The question is which strain along [001] under uniaxial stress brings the volume per atom of AlWMo2 (Ama2) to 15.088 Å³, within 0.020 Å³. Runs with PBEsol in VASP 6.6.1 are used to find it. The search is restricted to -2.4, -1.2, 0, +1.2 and +2.4 %, since runs are possible at these settings alone.

The initial setting is -1.2 %. It gives 14.941 Å³. The value obtained so far was too low. It is known that stretching a crystal usually gives it more volume. The next run therefore used +1.2 %, on the side this points to. It gave 15.092 Å³.

The result meets the target of 15.088 Å³ within the tolerance. No further run is needed, and the search ends after two runs. The setting for exactly 15.088 Å³, interpolated between the runs, is about +1.14 %.